Exercise: at which biaxial strain in the (0001) plane does the strain normal to the plane of SiO2 (P3_221) reach 0.54 %, within 0.05 %? Calculations with PET-OMAD-S+D3(BJ) in UPET answer this. We may compute the crystal at -2, -1, +1 and +2 % and at no other setting.

Start at +2 %: the result is -0.46 %. Because a crystal that is stretched in a plane usually gets thinner across it, a result that is too low calls for -1 % next. It gives 0.24 %. Drawing a straight line through the last two points puts the target near -2.3 %. We run the nearest setting, -2 %, and get 0.52 %. This lies within the tolerance, so the search ends after three runs.

The runs are listed below in the order in which they were made.

```
strain (%)  normal strain (%)
2                       -0.46
-1                       0.24
-2                       0.52
```